Goal: find which of 13 crystals of space group P-42_1m has a formation energy of -0.47 eV/atom, within 0.10 eV/atom. We calculate the formation energy one candidate at a time with PBEsol in Quantum ESPRESSO 7.5.

Earlier calculations supply the mean nearest-neighbour distance of the candidates. They appear in the following table.

<table>
<tr><th>candidate</th><th>mean nearest-neighbour distance (Å)</th></tr>
<tr><td>NaSi5</td><td>2.4097</td></tr>
<tr><td>WO3</td><td>1.8045</td></tr>
<tr><td>CrWO4</td><td>1.9160</td></tr>
<tr><td>ZrHfN</td><td>2.2224</td></tr>
<tr><td>Ta2PdO6</td><td>1.9380</td></tr>
<tr><td>GeSnSe4</td><td>2.5574</td></tr>
<tr><td>SiGeO4</td><td>1.7937</td></tr>
<tr><td>NaLiGa2Te4</td><td>2.6566</td></tr>
<tr><td>TiVO4</td><td>1.8954</td></tr>
<tr><td>RuPbO4</td><td>1.9695</td></tr>
<tr><td>NaSn5</td><td>2.8962</td></tr>
<tr><td>HfGeO4</td><td>1.9348</td></tr>
<tr><td>MgTa2O6</td><td>1.9242</td></tr>
</table>

Earlier results for crystals of space group P-42_1m show that those with a larger mean nearest-neighbour distance mostly have a higher formation energy. This guides the choice of candidates.

NaSn5 goes first, with a formation energy of -0.11 eV/atom. That is too high, so we move to a crystal with a smaller mean nearest-neighbour distance: NaLiGa2Te4, at 2.6566 Å. It gives -0.43 eV/atom. This crystal is the one the search looks for, so it stops here.